**Adjusting biaxial strain in the (100) plane to reach a specified in-plane stress in ZnAg6Sn (Pmm2)**

Target: an in-plane stress of -5.0 GPa (tolerance 0.4 GPa) for ZnAg6Sn (Pmm2), to be reached by adjusting the biaxial strain in the (100) plane. Method PBEsol, code VASP 6.6.1. The choice of setting is restricted to -2.4, -1.2, +1.2 and +2.4 %.

The first run, at +2.4 %, gives 3.2 GPa.

More stretching needs more tensile stress. With the value too high, -1.2 % is the next setting, and it yields -2.3 GPa.

A linear estimate from the last two runs puts the target near -3.0 %. The next run is at -2.4 %, the closest setting available, and gives -4.9 GPa.

This matches the target within tolerance. Three runs in total.